The question is at which biaxial strain in the (111) plane the maximum zone-centre phonon frequency without LO shift of HgSe (zinc blende) reaches 126.2 cm⁻¹, within 0.6 cm⁻¹, and PBEsol calculations in CP2K 2026.2 are used to find it. Only -2.4, -1.2, 0, +1.2 and +2.4 % are available as settings for the runs.

The search begins at +2.4 %, which gives 124.4 cm⁻¹. The first run used the setting at the very end of the range, and its result was too low, so the search continued with the settings on the only side left, beginning with 0 %. It gave 128.6 cm⁻¹. A linear estimate from the last two results points to roughly +1.4 %. Running at +1.2 %, the nearest setting to that, gives 126.0 cm⁻¹. The result is within the tolerance, which ends the search after three runs.